Using PBEsol in VASP 6.6.1, I searched for the biaxial strain in the (001) plane at which ZnS (zinc blende) has a band gap of 2.093 eV, to within 0.003 eV. The available runs cover -1.2, 0, +1.2 and +2.4 % and nothing in between.

The first run, at 0 %, gives 2.087 eV. Since the result is too low and one point gives no direction, I add a run at +2.4 %. It gives 1.891 eV. Since the last step took the value away from the target, I go to -1.2 % instead. It gives 2.095 eV. This lies close enough to the target of 2.093 eV, and I stopped after three runs.